Finding the biaxial strain in its plane that gives WMoSe4 (single layer) a target band gap

Using PBE in PySCF 2.15.1, we looked for the biaxial strain in its plane at which the band gap of WMoSe4 (single layer) equals 1.080 eV to within 0.030 eV. The crystal structures used here had been relaxed beforehand with LDA. Only the settings 0, +1.5, +3 and +4.5 % are available for runs, so the search is limited to these.

At 0 %, the first calculation yields 1.595 eV. Since the extreme setting we began with gave a value that was too high, the search could only proceed in one direction. Running +1.5 % next gave 1.504 eV.

Since the last run approached the target without reaching it, we move on to +3 % and obtain 1.368 eV. The change was in the right direction but not large enough, so the next run at +4.5 % goes further and gives 1.089 eV. That meets the target: at +4.5 % the value is 1.089 eV, after four runs in total.